The question considered here is the biaxial strain in the (010) plane at which NbReMo2S8 (Imm2) attains a mean nearest-neighbour distance of 2.3898 Å, with a tolerance of 0.0009 Å. Calculations with PBE+D3(BJ), carried out in VASP, are used to answer it. Calculations are available only at -1.5, -0.75, 0, +0.75 and +1.5 %.

The first run, at 0 %, gives 2.3989 Å.

Because stretching a crystal usually moves its atoms apart, a value that is too high points to -1.5 % as the next setting. This run gives 2.3900 Å.

The result meets the target of 2.3898 Å within the tolerance, so the search stops after two runs.